Finding the biaxial strain in the (0001) plane at which Ge3Sn3N8 (R-3m) reaches a target volume per atom

To find out at which biaxial strain in the (0001) plane the volume per atom of Ge3Sn3N8 (R-3m) equals 11.92 Å³ to within 0.03 Å³, a series of PBEsol calculations was run in VASP. Only the settings 0, +0.75, +1.5 and +2.25 % were available for the runs.

Starting at 0 %, the calculation returns 11.59 Å³.

It is known that stretching a crystal usually gives it more volume. As the current value was too low, this pointed towards +1.5 %, and that run returned 11.86 Å³.

Because the last step was in the right direction but too small, +2.25 % was tried next, further along, and it gives 12.00 Å³.

Neither +1.5 % nor +2.25 % meets the tolerance, although the target of 11.92 Å³ lies between their results and the two settings are neighbours. The closest result is 11.86 Å³, from +1.5 %. Drawing a straight line between both results gives about +1.82 % for the target.

The following table brings together each of these runs, listed in the order they were done.

<table>
<tr><th>strain (%)</th><th>volume per atom (Å³)</th></tr>
<tr><td>0</td><td>11.59</td></tr>
<tr><td>1.5</td><td>11.86</td></tr>
<tr><td>2.25</td><td>12.00</td></tr>
</table>